### The formation energy across crystals that contain aluminium and the search for a match

Using revPBE in GPAW, we went through 15 crystals that contain aluminium one candidate at a time, looking for one with a formation energy of -0.8788 eV/atom, within 0.1000 eV/atom.

Earlier calculations give the mean nearest-neighbour distance for every candidate, as summarised in the following table.

| candidate | mean nearest-neighbour distance (Å) |
|---|---|
| AlBiSb2 (P-4m2) | 2.824 |
| Sc2AlInN4 (Cmmm) | 2.193 |
| GaAl3As4 (P-43m) | 2.499 |
| ScAlO3 (R3c) | 1.942 |
| Al5Ga3As7P (Cm) | 2.475 |
| Al3GaP4 (P-43m) | 2.400 |
| GaAlN2 (P3m1) | 1.942 |
| LaAl3Ni (I4mm) | 2.582 |
| ScAl2GaN4 (P3m1) | 1.953 |
| AlGa2InO6 (R3) | 1.975 |
| AlInCu2O4 (P-3m1) | 1.943 |
| YAlO3 (R-3c) | 1.989 |
| AlGa3Bi2P2 (Amm2) | 2.548 |
| Al2GaInO6 (R3) | 1.946 |
| Al3InN4 (Cmmm) | 2.094 |

For crystals that contain aluminium, earlier results indicate that the formation energy is mostly higher where the mean nearest-neighbour distance is larger. We rely on this when choosing candidates. Calculating AlGa2InO6 first, we find a formation energy of -1.8361 eV/atom. Since the value is too low, the next candidate should have a larger mean nearest-neighbour distance. We chose Sc2AlInN4, with 2.193 Å, and found -0.9111 eV/atom. This is close enough to -0.8788 eV/atom to satisfy the tolerance, and we take this crystal as the result.